CoCu (R-3m): share of Co replaced by Al required for a given lattice parameter a

The share of Co replaced by Al at which the lattice parameter a of CoCu (R-3m) equals 2.5028 Å, to within 0.0009 Å, is found by calculations in MACE with MACE-MPA-0. The calculations are restricted to the settings 0, 6.25, 12.5 and 25 %.

First run: 25 %, result 2.5188 Å. The first run, made at the end of the available range, gave too high a value. This leaves the settings on one side only. Of these, 12.5 % is next, and it yields 2.5103 Å.

From the last two runs, a straight line puts the target near 1.5 %. Taking the closest setting, 0 %, gives 2.5009 Å. Since the target falls between the values at 0 % and 12.5 %, the run at 6.25 % comes next. The result is 2.5055 Å. No setting meets the tolerance. The target 2.5028 Å lies between the results for 0 % and 6.25 %, which are neighbours, but neither result is close enough. The closest is 0 %, with 2.5009 Å. A straight line between the two results reaches the target at about 2.6 %.

The following table gives all runs in chronological order.

\begin{tabular}{lr}
\hline
share replaced (\%) & a (Å) \\
\hline
25 & 2.5188 \\
12.5 & 2.5103 \\
0 & 2.5009 \\
6.25 & 2.5055 \\
\hline
\end{tabular}